Here the goal is a formation energy of −0.32 eV/atom, to within 0.06 eV/atom, among 9 crystals of three elements. I did the calculations one by one with MACE-MPA-0 in MACE.

From earlier calculations I already had the mean nearest-neighbour distance of each candidate:

```
candidate  structure  mean nearest-neighbour distance (Å)
MgZrBi2         R-3m                                3.022
Cu2AuSb        F-43m                                2.813
Ti5CN4          I4/m                                2.112
CuAuSn2         P3m1                                2.695
LaZnNi2     P6_3/mmc                                2.648
HfTi3N4         C2/m                                2.125
Pt2SiGe         P4mm                                2.477
TaNb4N5         R-3m                                2.208
Cr2GeC      P6_3/mmc                                2.131
```

Earlier results for crystals of three elements suggest that the formation energy is mostly higher when the mean nearest-neighbour distance is larger. That guided my choice. I started with CuAuSn2, which gives −0.11 eV/atom. This is too high, so a crystal with a smaller mean nearest-neighbour distance is next: LaZnNi2, with 2.648 Å. It gives −0.34 eV/atom. That matches −0.32 eV/atom, so this is the crystal I was after, found in two runs.